The task: find, among 12 crystals of space group P6_3mc, a crystal whose volume per atom equals 10.8 Å³ to within 0.7 Å³. PBE+D3(BJ) calculations in CP2K handle one candidate at a time. We start from the known mean atomic mass of all candidates:

| candidate | mean atomic mass (u) |
|---|---|
| LiCuSb | 64.08 |
| GaInTe2 | 109.94 |
| AlGa2P3 | 43.23 |
| SnC | 65.36 |
| GaInSe2 | 85.62 |
| AlGa2Sb3 | 88.62 |
| ZnHgS2 | 82.52 |
| BiTeCl | 124.01 |
| AlGa2As3 | 65.20 |
| AlGa2N3 | 34.74 |
| AlGa2Bi3 | 132.23 |
| SnS2 | 60.94 |

To choose candidates, we use a trend from earlier results: among crystals of space group P6_3mc, a higher mean atomic mass mostly comes with a larger volume per atom.

A first calculation for SnS2 yields 22.5 Å³.

Since the value is too high, we choose AlGa2N3, with a lower mean atomic mass of 34.74 u, and obtain 11.2 Å³.

This meets the target 10.8 Å³, so this crystal is the one we look for. The search ends after two runs.